# How the biaxial strain in the (0001) plane can be chosen to give AlGa2N3 (R3) a set electronic permittivity

The question for AlGa2N3 (R3) is this: at which biaxial strain in the (0001) plane does its electronic permittivity come to 5.37, within 0.01? Calculations with PBE in the unnamed plane-wave code will tell us. We should keep in mind that runs are possible only at -1.2, 0, +1.2 and +2.4 %.

At 0 %, the first calculation gives a value of 5.43.

The value is above the target, but from one run alone we cannot tell in which direction to go. A second run at +2.4 % gives 5.60.

A straight line through the last two runs reaches the target at about -0.8 %. The nearest available setting is -1.2 %, which gives 5.37.

That falls within the tolerance, so no further runs are needed, and the search is complete after three runs.

The following table brings together the runs from the preceding discussion, arranged in the order in which they were done.

| strain (%) | electronic relative permittivity |
|---|---|
| 0 | 5.43 |
| 2.4 | 5.60 |
| -1.2 | 5.37 |